# The strain along [0001] under uniaxial stress at which Ti (P6/mmm) reaches the wanted maximum zone-centre phonon frequency without LO shift

The aim was a maximum zone-centre phonon frequency without LO shift of 233.1 cm⁻¹ for Ti (P6/mmm), within 0.4 cm⁻¹, by adjusting the strain along [0001] under uniaxial stress. All runs were r2SCAN calculations in the unnamed plane-wave code. The set-up only allows runs at -1.5, -0.75, 0, +0.75 and +1.5 %, so I can't check any intermediate values.

The first run, at 0 %, gave 235.2 cm⁻¹. That is above the target. To see which way the value moves, a second run was needed, and at +1.5 % it gave 230.2 cm⁻¹.

Drawing a straight line through the last two results gives about +0.63 % for the target. The closest setting I could use was +0.75 %, and there the result was 232.8 cm⁻¹. That falls within the tolerance, so no further runs were needed.